At which biaxial strain in the (0001) plane does the mean nearest-neighbour distance of MoP (WC type) reach 2.431 Å, within 0.001 Å? This section answers the question with WC calculations in Quantum ESPRESSO 7.5. Calculations are available only at -2.4, -1.6, -0.8 and 0 %.

At -1.6 %, the starting point, the value is 2.435 Å. It is known that stretching a crystal usually moves its atoms apart. Given a result that is too high, the search continued with -2.4 %, which gave 2.430 Å. The result is close enough to 2.431 Å to lie within the tolerance, so the search stops here.